The volume per atom of LaBi (rock salt) depends on the share of Bi replaced by Sb. We look for the share of Bi replaced by Sb at which it equals 36.00 Å³, within 0.09 Å³. All runs use PBE in the unnamed code. The calculations are limited to the settings 0, 25, 50, 75 and 100 %.

Start with a run at 0 %. This gives 36.89 Å³.
The first setting lies at the end of the range. Its value is too high. So the search continues on the one side that is left, with 25 %. This gives 36.43 Å³.
A straight line through the last two runs reaches the target at about 48 %. The nearest available setting is 50 %. It gives 35.97 Å³.
The value matches the target within the tolerance. The search is complete after three runs.